The aim is to find which of 12 films with (100) faces has an electron affinity of 1.30 eV, within 0.20 eV. The electron affinity is calculated for one candidate at a time with PBE in SIESTA. The crystal structures had been relaxed with PBEsol before these calculations.

The band gap of each candidate is known from earlier calculations and is listed in the table below.

| candidate | crystal structure | film | band gap (eV) |
|---|---|---|---|
| MgCuO2(100) | Pmn2_1 | 6.6 Å | 0.45 |
| LaScO3(100) | Pnma | 5.8 Å | 3.62 |
| Si3GeSn2(100) | Imm2 | 4.1 Å, H-capped | 1.53 |
| ZnGeN2(100) | Pna2_1 | 10.9 Å | 1.23 |
| GeSnO4(100) | Pmn2_1 | 9.2 Å | 0.37 |
| BaHfTe3(100) | Pnma | 12.0 Å | 0.59 |
| LaClO(100) | P4/nmm | 8.1 Å | 4.35 |
| Ga2O3(100) | C2/m | 17.9 Å | 2.17 |
| GaInS2(100) | Pmn2_1 | 7.6 Å | 1.07 |
| Sr2HfTiO6(100) | I4/m | 11.2 Å | 3.05 |
| KLaHf2O6(100) | I-42m | 5.7 Å | 3.88 |
| Sc2AlN3(100) | Cmc2_1 | 10.6 Å | 1.11 |

The next candidate was chosen using a trend from earlier results for films with (100) faces: a larger band gap mostly goes with a smaller electron affinity. The first calculation, for BaHfTe3(100), gives 4.36 eV. Since the value is too high, the next candidate is Sr2HfTiO6(100), with a larger band gap of 3.05 eV. Its result is 2.94 eV. This is too high, so a crystal with a larger band gap is next: LaClO(100), whose band gap is 4.35 eV. It gives 1.21 eV. This is within the tolerance, and the search ended after three runs with this crystal.